This section seeks the biaxial strain in the (0001) plane that brings the volume per atom of SiC (P6_3mc) to 10.26 Å³, within 0.02 Å³. The calculations are done with Tersoff in LAMMPS 22 Jul 2025. Only the settings -1, -0.5, 0, +0.5 and +1 % were available for the runs.

With +1 % as the first setting, the result is 10.54 Å³. It is known that stretching a crystal usually gives it more volume. With the present value too high, the next run therefore uses 0 %, which yields 10.36 Å³. A straight line through the last two runs reaches the target at about -0.56 %. The nearest available setting is -0.5 %, and it gives 10.26 Å³. This is within the tolerance, so the search ends here.